**The minimum direct gap of LiCl (rock salt) as a function of pressure**

The aim is to find, by calculation with PBE in Quantum ESPRESSO, the pressure for which the minimum direct gap of LiCl (rock salt) equals 6.609 eV within 0.040 eV. Calculations are available at 0, 2, 4 and 6 GPa and at no other settings.

The search opens with a run at 6 GPa, which gives 7.133 eV.
The first run was placed at one end of the range of settings, and its result came out too high. Only settings on one side are left to try, so the search moves to 4 GPa, which gives 6.874 eV.
A straight line through the last two runs reaches the target at about 2.0 GPa. The nearest available setting is 2 GPa, which gives 6.588 eV.
The target of 6.609 eV is thereby met within the tolerance, after three runs in all.

Gathered here, in the order of their execution, are all the runs described in this section.

| pressure (GPa) | minimum direct gap (eV) |
|---|---|
| 6 | 7.133 |
| 4 | 6.874 |
| 2 | 6.588 |